One at a time, 12 point defects in crystals that contain arsenic are examined with PBEsol in GPAW to find a crystal whose change in volume per atom comes to 2.19 %, within 0.10 %. The table below lists the candidates together with their distance to the site's neighbours, as obtained in earlier calculations.

```
candidate	crystal structure	defect	mean distance to neighbours (Å)
Ga2SbAs	P3m1	Te-doped, cell of 36 atoms	2.72
Ga5InAs6	Pmm2	Si-doped, cell of 24 atoms	2.42
InAs	zinc blende	12.5% Mn	2.46
Al2Ga3In2As7	Cm	Zn-doped, cell of 28 atoms	2.44
AlBAs2	I2_12_12_1	P-doped, cell of 32 atoms	2.02
AlInAsP	P3m1	Pb-doped, cell of 36 atoms	2.74
Ta2Nb2AsP3	C2	Sn-doped, cell of 32 atoms	2.67
NaSrAs	P-62m	Te-doped, cell of 27 atoms	3.19
Na3AsSe3	P2_13	S-doped, cell of 28 atoms	2.27
Ga3SbAs2	Imm2	6.67% Fe	2.42
Al2GaAs3	C2/m	Be-doped, cell of 30 atoms	2.51
TaSiAs	P4/nmm	Mn-doped, cell of 24 atoms	2.63
```

In point defects in crystals that contain arsenic, as earlier calculations show, a larger distance to the site's neighbours mostly coincides with a larger change in volume per atom. The search takes this tendency as its guide.

The first candidate is P-doped AlBAs2, whose change in volume per atom comes out as -0.87 %. With the value below the target, Be-doped Al2GaAs3 is chosen for its larger distance to the site's neighbours of 2.51 Å. Its result is -1.47 %. Here the rule of thumb fails: Be-doped Al2GaAs3 moves the result away from the target, showing that the distance to the site's neighbours does not tell the whole story. The search carries on. With the value below the target, Te-doped NaSrAs is chosen for its larger distance to the site's neighbours of 3.19 Å. Its result is 2.57 %. The last result lies above the target, which points to a crystal with a smaller distance to the site's neighbours. Pb-doped AlInAsP, at 2.74 Å, produces 2.21 %. This is the crystal the search was meant to find, and it took four runs to reach it.